### Adjusting biaxial strain in the (100) plane to reach a target minimum direct gap in MgWO4 (P2/c)

The aim is to find the biaxial strain in the (100) plane at which the minimum direct gap of MgWO4 (P2/c) reaches 3.323 eV, within 0.006 eV, using PBEsol calculations in VASP. For now, the runs are limited to the settings -0.8, 0, +0.8 and +1.6 %.

The search begins at 0 %, which gives 3.414 eV.

Since the value is too high and a single run gives no direction, +1.6 % is tried next, with a result of 3.326 eV.

This lies within the tolerance, so the search ends here.